The target is a strain normal to the plane of -1.3 % for AlGaPN (Pmm2), with a tolerance of 0.3 %. The biaxial strain in the (001) plane is varied between runs, each calculated with SevenNet-l3i5 in SevenNet. At settings other than -2, -1, +1 and +2 %, no runs could be done.

The first run, at +2 %, gives -2.7 %. It is known that a crystal that is stretched in a plane usually gets thinner across it. With the current value too low, the search therefore moves to +1 %, where the result is -1.3 %. The result therefore agrees with the target of -1.3 % within the tolerance, and no further run is needed.